The question is which of 12 films that contain magnesium reaches a surface energy of 0.997 J/m², within 0.050 J/m². Candidates are calculated one after another using PET-OMAD-S in UPET 0.3.1. Earlier calculations give the mean nearest-neighbour distance of every candidate:

| candidate | crystal structure | film | mean nearest-neighbour distance (Å) |
|---|---|---|---|
| Mg2C(110) | antifluorite | 3.8 Å | 2.2120 |
| MgZn3O4(11-20) | R-3m | 7.6 Å | 2.0367 |
| LiMg2(10-10) | P-3m1 | 8.2 Å | 3.0357 |
| MgHgTe2(110) | I-42d | 13.7 Å | 2.7633 |
| Mg3Sn(0001) | P6_3/mmc | 5.2 Å | 3.1111 |
| SrMg2N2(11-20) | P-3m1 | 7.3 Å | 2.1711 |
| Li2MgZnAg4(10-10) | R-3m | 3.9 Å | 2.5932 |
| MgTa2O6(001) | P4_2/mnm | 18.4 Å | 1.9391 |
| MgS(110) | rock salt | 5.5 Å | 2.5349 |
| Mg2Sn(110) | antifluorite | 9.5 Å | 2.8817 |
| MgSe(110) | zinc blende | 12.6 Å | 2.5303 |
| MgPtSb(110) | half-Heusler | 11.2 Å | 2.6495 |

For films that contain magnesium, earlier calculations found a lower surface energy mostly where the mean nearest-neighbour distance is larger. The next candidate is picked on that basis.

First candidate: Mg3Sn(0001), with a surface energy of 0.541 J/m².

To raise the result, the next crystal has a smaller mean nearest-neighbour distance: MgHgTe2(110), at 2.7633 Å. Its calculation gives 0.239 J/m².

For MgHgTe2(110) the value moved away from the target, against the rule of thumb. The mean nearest-neighbour distance alone does not decide, and the search continues. Since the value is too low, Mg2C(110) is tried next for its smaller mean nearest-neighbour distance of 2.2120 Å. It gives 1.214 J/m².

That is too high, so the next candidate should have a larger mean nearest-neighbour distance: MgS(110), with 2.5349 Å, which gives 1.102 J/m².

Since the value is too high, Li2MgZnAg4(10-10) is tried next for its larger mean nearest-neighbour distance of 2.5932 Å. It gives 0.975 J/m².

Found after five runs: this crystal is within the tolerance of the target value.